**Setting the density of Ni2Cu3 (R-3m) through the strain along [0001] under uniaxial stress**

We determine the strain along [0001] under uniaxial stress for which the density of Ni2Cu3 (R-3m) comes to 8.763 g/cm³, within 0.008 g/cm³, by a sequence of calculations with MACE-MPA-0 in MACE 0.3.16. At settings other than 0, +1, +2 and +3 %, no runs could be done.

A first run is made at 0 %. It gives 8.921 g/cm³. It is known that stretching a crystal usually lowers its density. With the current value too high, the search therefore moves to +1 %, where the result is 8.869 g/cm³. By a linear estimate based on the last two runs, the target lies at about +3.0 %. The next run is therefore at +3 %, with the result 8.760 g/cm³. The deviation from the target is now within the tolerance, and the search is concluded.